Here the task is to tune the pressure until the density of ScTiN2 (P4/mmm) is 5.26 g/cm³, within 0.01 g/cm³. The runs are done with LDA in CP2K. Keep in mind that runs exist for 0, 5, 10 and 15 GPa only.

The calculation at 15 GPa comes out at 5.34 g/cm³. The current value is too high. We know that pressure raises the density. That points to 5 GPa as the next setting, and it gives 5.17 g/cm³. Drawing a straight line through the last two results, we expect the target at about 10.3 GPa. We run at the closest available setting, 10 GPa, and get 5.26 g/cm³. The result is within the tolerance, and the search is finished after three runs.